# Elastic constant C11 among crystals of space group P-42_1m that contain oxygen

Using MACE-MPA-0 in MACE, the elastic constant C11 of 10 crystals of space group P-42_1m that contain oxygen is calculated one candidate at a time until one lies within 2.00 GPa of 260.60 GPa.

Values of the mean nearest-neighbour distance for all candidates were available from earlier calculations and are collected below.

| candidate | mean nearest-neighbour distance (Å) |
|---|---|
| SiGeO4 | 1.8001 |
| TiTaO4 | 1.9911 |
| TaVO4 | 1.9838 |
| HfVO4 | 1.9597 |
| NbVO4 | 1.9888 |
| HfNbO4 | 2.0545 |
| SnSiO4 | 1.8408 |
| PtIrO4 | 1.9895 |
| TiNbO4 | 2.0120 |
| TiVO4 | 1.9506 |

Among crystals of space group P-42_1m that contain oxygen, a larger mean nearest-neighbour distance has mostly gone with a lower elastic constant C11 in earlier results, and the search uses this as a guide. The first candidate is HfNbO4, with an elastic constant C11 of 239.87 GPa. Being below the target, this calls for a smaller mean nearest-neighbour distance. TiTaO4, at 1.9911 Å, gives 245.26 GPa. A linear estimate from the last two results places the target near a mean nearest-neighbour distance of 1.8107 Å. The closest remaining candidate is SiGeO4, at 1.8001 Å, with 341.88 GPa. A straight line through the last two results puts the target at a mean nearest-neighbour distance of about 1.9608 Å. Of the remaining candidates, HfVO4 comes nearest (1.9597 Å) and gives 261.52 GPa. This crystal satisfies the tolerance and is the one looked for, and the search concludes after four runs.